Searching films that contain bismuth for a target band gap

Which of 11 films that contain bismuth has a band gap of 3.705 eV, within 0.100 eV? The band gap is calculated with r2SCAN in the unnamed plane-wave code, one candidate at a time. Here are the mean nearest-neighbour distances of all candidates, taken from earlier calculations.

| candidate | crystal structure | film | mean nearest-neighbour distance (Å) |
|---|---|---|---|
| SrBiIO2(100) | Cmcm | 5.9 Å | 2.449 |
| MgBi2O6(100) | P4_2/mnm | 7.3 Å | 2.041 |
| BiVO4(100) | I4_1/amd | 3.7 Å | 1.794 |
| In2Ni3Bi2(110) | C2/m | 7.9 Å | 2.563 |
| Cd2Ag3BiO6(010) | C2/m | 10.1 Å | 2.104 |
| CuBiTeO(100) | P4/nmm | 10.0 Å | 2.359 |
| Cd2Ge2BiAs3(110) | – | 8 Å, Bi at the surface | 2.504 |
| Na3Bi(110) | Fm-3m | 8.1 Å | 3.155 |
| AuPdSn4Bi4(010) | – | 12 Å, Bi at the surface | 2.856 |
| SrAgBiSe3(010) | P2_1/m | 10.4 Å | 2.745 |
| LaBiO4(001) | – | 10 Å, O at the surface | 2.129 |

Earlier results for films that contain bismuth show that those with a larger mean nearest-neighbour distance mostly have a smaller band gap. This guides the choice of the next candidate. The search begins with SrBiIO2(100), whose band gap is 3.143 eV. The value falls short, so the next choice is CuBiTeO(100), with a smaller mean nearest-neighbour distance of 2.359 Å. It comes out at 0.156 eV. The result for CuBiTeO(100) moved away from the target, against the rule of thumb. So mean nearest-neighbour distance alone does not settle it, and the search goes on. Since the value lies below the target, we take BiVO4(100), whose mean nearest-neighbour distance is smaller at 1.794 Å. Its result is 3.679 eV. So this crystal meets the target 3.705 eV, and no further candidates need to be checked.